This section asks which share of Ti replaced by Mg gives TiSi2 (Fddd) a lattice parameter c of 8.68 Å, within 0.01 Å, and answers it with HSE03 calculations in the unnamed plane-wave code. Calculations can be done at 0, 6.25, 12.5 and 25 % and at no other setting.

The search begins at 0 %, with a result of 8.49 Å. A value that is too low at the outermost setting leaves a single direction open. The search therefore continues with 12.5 % and obtains 8.58 Å. By a linear estimate from the last two runs, the target lies at about 26.4 %. The next run is at 25 %, the nearest available setting, and gives 8.68 Å. This is within the tolerance, and the search ends.